The target is a mean nearest-neighbour distance of 3.151 Å for LiAg3 (Cu3Au type), with a tolerance of 0.010 Å. The setting varied is share of Ag replaced by In, and each point is calculated with r2SCAN in the unnamed code. No settings other than 0, 66.7, 83.3 and 100 % can be run.

Starting from 0 % gives 2.858 Å. At the end of the range, the first run fell short of the target. That leaves the settings on one side only. With 83.3 %, the result is 3.113 Å. A straight line through the last two runs reaches the target at about 96 %. The nearest available setting is 100 %, which gives 3.185 Å. Neither 83.3 % nor 100 % gives a result within the tolerance, although the target of 3.151 Å lies between them and no setting exists in between. The best is 100 %, with 3.185 Å. A straight line through both results meets the target at roughly 92 %.